Biaxial strain in the (0001) plane required for a target density of AlGa2Sb2As (P3m1)

Calculations with PBEsol in the unnamed code determine the biaxial strain in the (0001) plane at which the density of AlGa2Sb2As (P3m1) comes to 4.988 g/cm³, within 0.007 g/cm³. Runs can be performed at 0, +0.5, +1 and +1.5 % and at no other setting.

The search begins at 0 %, giving 5.010 g/cm³. So far the value is too high, and stretching a crystal usually lowers its density. This points to +0.5 %, which gives 4.973 g/cm³. No setting meets the tolerance. The target 4.988 g/cm³ lies between the results for 0 % and +0.5 %, but neither is close enough. The nearest is +0.5 %, with 4.973 g/cm³. Linear interpolation reaches the target at about +0.30 %.